**Finding the pressure that gives ScAlO3 (R3c) a chosen lattice parameter a**

Calculations with AM05 in Quantum ESPRESSO are used to find the pressure at which ScAlO3 (R3c) has a lattice parameter a of 5.0514 Å. A deviation of up to 0.0020 Å is accepted. Runs can only be done at 0, 2, 4 and 6 GPa.

The first setting is 6 GPa, and it gives 5.0392 Å. So far the result is too low. It is known that pressure usually shortens the lattice parameters. This points to 4 GPa as the next setting, which gives 5.0506 Å. That meets the target within the tolerance, so the search finishes with two runs.